Finding the biaxial strain in its plane at which Mo4Se7S (single layer) reaches a given minimum direct gap

We seek the biaxial strain in its plane at which Mo4Se7S (single layer) has a minimum direct gap of 1.487 eV, to within 0.009 eV. The minimum direct gap is calculated with PBEsol using FLEUR MaX-R8.1. Consider only -1, 0, +1 and +2 %, since runs at any other setting are not possible here.

A first calculation at -1 % gives 1.575 eV.

At the outermost setting the value is too high. The remaining candidates all lie on one side, and the next is 0 %. This run gives 1.569 eV.

We proceed further, to +2 %, because the previous step fell short. It gives 1.397 eV.

A linear estimate based on the last two runs gives about +1.0 %. At +1 %, the nearest available setting, the result is 1.491 eV.

The target is met at +1 %, where the calculation gives 1.491 eV. This required four runs.

The runs described above are listed below in the order in which they were made.

```
strain (%)  minimum direct gap (eV)
-1                            1.575
0                             1.569
2                             1.397
1                             1.491
```